This section looks among 9 crystals that contain niobium for one whose formation energy lies within 0.0300 eV/atom of −0.1935 eV/atom. Each candidate was calculated in turn with rVV10 in VASP.

The mean nearest-neighbour distance of each candidate is known from earlier calculations and is listed in the following table.

```
candidate           mean nearest-neighbour distance (Å)
NbSn3S8 (P-3m1)                                   2.562
Nb3VSe2S6 (P3m1)                                  2.498
TaNbP2 (Imm2)                                     2.557
Ti2TaNbN4 (Pmm2)                                  2.182
Zr2TaNbN4 (Pmm2)                                  2.251
NbMoSe3S (P3m1)                                   2.565
NbFeTe2Se2 (P-6m2)                                2.660
HfTa2NbN4 (Pmm2)                                  2.253
NbSn2S6 (P-3m1)                                   2.580
```

Among crystals that contain niobium, a larger mean nearest-neighbour distance has mostly gone with a higher formation energy in earlier results. This guided the choice of candidates. A first calculation for HfTa2NbN4 gave −1.2366 eV/atom. This is too low, so I turned to a crystal with a larger mean nearest-neighbour distance: NbFeTe2Se2, whose mean nearest-neighbour distance is 2.660 Å. It gave −0.2125 eV/atom. This crystal is the one that was sought, and the search ended after two runs.